## Screening crystals of space group P3m1 for a given value of minimum direct gap

The minimum direct gap of 14 crystals of space group P3m1 is calculated one by one with PBE0 in VASP until one comes within 0.10 eV of 3.20 eV. Before these calculations, the structures were relaxed with PBEsol. The table below gives the known mean atomic mass of each candidate.

\begin{tabular}{lr}
\hline
candidate & mean atomic mass (u) \\
\hline
Sc2AlGa3N6 & 34.2 \\
Cd6Te3Se2S & 103.9 \\
Al2CS & 24.5 \\
Y2AlGa3N6 & 41.5 \\
Zn2CdTeSe2 & 88.1 \\
Cd2Pb2SeS3 & 101.8 \\
Ga2CS & 45.9 \\
InBPN & 42.7 \\
ScCuS2 & 43.2 \\
CdHgS2 & 94.3 \\
Zn2TeS & 72.6 \\
In2CS & 68.4 \\
GaInAs2 & 83.6 \\
Al5InAs6 & 58.3 \\
\hline
\end{tabular}

Since earlier results for crystals of space group P3m1 show that those with a higher mean atomic mass mostly have a smaller minimum direct gap, the mean atomic mass of each candidate offered a guide to where its minimum direct gap would lie. Cd6Te3Se2S is calculated first. Its minimum direct gap is 1.72 eV. The result is too low. Turning to a lower mean atomic mass, the next candidate is Al5InAs6 (58.3 u), which gives 2.61 eV. The last two results, joined by a straight line, point to a mean atomic mass of about 28.1 u. Running Al2CS (24.5 u), the nearest remaining, gives 3.96 eV. According to a straight line through the last two results, a mean atomic mass of about 43.5 u should meet the target. The closest of the remaining crystals is ScCuS2, with 43.2 u, which gives 3.37 eV. A straight line through the last two results puts the target at a mean atomic mass of about 48.6 u. Of the candidates left, Ga2CS comes nearest (45.9 u), and it gives 3.05 eV. The search stops without a match. Based on the values obtained so far, a suitable crystal would need a mean atomic mass from 43.2 u to 45.9 u, and no remaining candidate has one in that range. Of the crystals computed, Ga2CS came nearest, with 3.05 eV.